We look for the biaxial strain in the (001) plane at which Ta2O5 (C2/c) has a volume per atom of 11.76 Å³, within 0.01 Å³. All runs use r2SCAN in the unnamed plane-wave code. Calculations can be run at -1.5, -1, -0.5 and 0 % and at no other settings.

The first result, at 0 %, is 11.98 Å³. It is known that stretching a crystal usually gives it more volume. With the value too high, the next setting is -1 %, and it gives 11.83 Å³.

The last two runs, joined by a straight line, point to about -1.47 %. The nearest setting available is -1.5 %, which gives 11.76 Å³. The result meets the target of 11.76 Å³ within tolerance, and the search is complete.